We look for a crystal with a defect formation energy of 0.6 eV, allowing 0.1 eV. There are 10 candidates, all point defects in crystals that contain gallium. The calculations use r2SCAN in VASP, one candidate at a time.

Earlier calculations provide the maximum shift of a host atom. The table shows it for each candidate.

| candidate | crystal structure | defect | max. shift of a host atom (Å) |
|---|---|---|---|
| Al3GaSbAs3 | R3m | As-on-Ga antisite, cell of 32 atoms | 0.193 |
| Ga5SbAsP3 | R3m | P vacancy (site 3 of 3), cell of 29 atoms | 0.579 |
| Ga2In3Sb2As3 | R3m | Sb vacancy (next to 4 In), cell of 29 atoms | 0.572 |
| AlGaIn2Sb4 | P-4m2 | In-on-Ga antisite, cell of 32 atoms | 0.126 |
| Al3Ga5As8 | Cm | As-on-Ga antisite (site 1 of 5), cell of 32 atoms | 0.149 |
| Ti2Ga2PtRh | P-6m2 | Ga-on-Ti antisite, cell of 36 atoms | 0.107 |
| Ga3PO7 | R3m | O interstitial, cell of 34 atoms | 0.662 |
| Al4Ga2As3N3 | P3m1 | N vacancy (next to 4 Al), cell of 35 atoms | 0.551 |
| Ga7SbAs5P | R3m | Sb interstitial, cell of 43 atoms | 1.928 |
| Zr2Ga | I4/mcm | Zr-on-Ga antisite, cell of 24 atoms | 0.065 |

Among point defects in crystals that contain gallium, earlier results link maximum shift of a host atom and defect formation energy. A larger maximum shift of a host atom mostly means a higher defect formation energy. We pick candidates on that basis.

The first candidate is the P vacancy in Ga5SbAsP3. Its defect formation energy comes out as 3.6 eV. This is too high, so we need a smaller maximum shift of a host atom. The Ga-on-Ti antisite in Ti2Ga2PtRh has 0.107 Å. Its result is 1.5 eV. Too high. Next is the Zr-on-Ga antisite in Zr2Ga, whose maximum shift of a host atom is smaller (0.065 Å). The result is 0.7 eV. This crystal fits. The search stops here.